Matching a wanted Debye temperature within crystals that contain gallium

Which of these 14 crystals that contain gallium has a Debye temperature of 239.3 K, within 10.0 K? We calculate the Debye temperature one candidate at a time with PET-MAD-S 1.6 in UPET 0.3.1. Earlier calculations already give the mean nearest-neighbour distance of each candidate, listed below.

\begin{tabular}{lrr}
\hline
candidate & structure & mean nearest-neighbour distance (Å) \\
\hline
GaIn2AsP2 & P3m1 & 2.47 \\
Ga4B2Sb5P & P1 & 2.32 \\
Th3AlGa2Rh3 & Amm2 & 2.78 \\
Ga3InSb4 & P-4m2 & 2.69 \\
Al2Ga3As3N2 & Imm2 & 2.10 \\
YGaIn4N6 & Cm & 2.08 \\
Sc3GaP4 & Cm & 2.47 \\
Al2GaAs3 & I-4m2 & 2.46 \\
Al2GaP3 & P3m1 & 2.37 \\
Ga5SbAs2P2 & Imm2 & 2.44 \\
AlGa2Sb2P & P3m1 & 2.51 \\
GaIn3As4 & P-43m & 2.54 \\
AlGa4N5 & R3m & 1.93 \\
AlGa3Sb2P2 & P3m1 & 2.46 \\
\hline
\end{tabular}

For crystals that contain gallium, past results suggest that a lower Debye temperature usually comes with a larger mean nearest-neighbour distance. We pick candidates with that in mind.

The search opens with Al2GaAs3. Its Debye temperature is 358.1 K.

To bring the value down to the target, we chose a crystal with a larger mean nearest-neighbour distance, namely Ga3InSb4 at 2.69 Å. The result is 229.8 K.

This crystal meets the target of 239.3 K, which completes the search.